Task for YAl3O6 (R3): tune the share of Al replaced by Sc until the volume per atom hits 9.59 Å³, within 0.10 Å³. All runs use r2SCAN+rVV10 in the unnamed code. We can run the calculations only at 0, 33.3, 66.7 and 100 %.

We begin with 66.7 %, which yields 11.42 Å³. That is too high, and one run does not show which way to go. A second run at 100 % gives 12.20 Å³. We reverse direction and run at 33.3 %, since the last step goes the wrong way. Result: 10.50 Å³. Right direction, too short a step. The next run at 0 % gives 9.53 Å³. That lies close enough to 9.59 Å³, and the search ends after four runs.